### Pressure as a control on the band gap of PbF4 (I4/mmm)

At which pressure would the band gap of PbF4 (I4/mmm) come to 3.683 eV, within 0.004 eV? We answered this with HSEsol runs in VASP. The geometries used here came from an earlier relaxation with PBE+D3(BJ). Only the settings 0, 2, 4 and 8 GPa were accessible to the calculations.

A first run at 0 GPa gave 3.831 eV. With the first run at one end of the range and its value too high, the remaining settings all lay on one side. We ran 4 GPa next and obtained 3.692 eV. The previous step fell short, so 8 GPa, further along, came next. It gave 3.670 eV. Between the neighbouring settings 4 GPa and 8 GPa the result passed the target of 3.683 eV, but both values were outside the tolerance. We therefore recorded 4 GPa, whose value of 3.692 eV was closest, and noted that a straight line between the two results reached the target at about 5.6 GPa.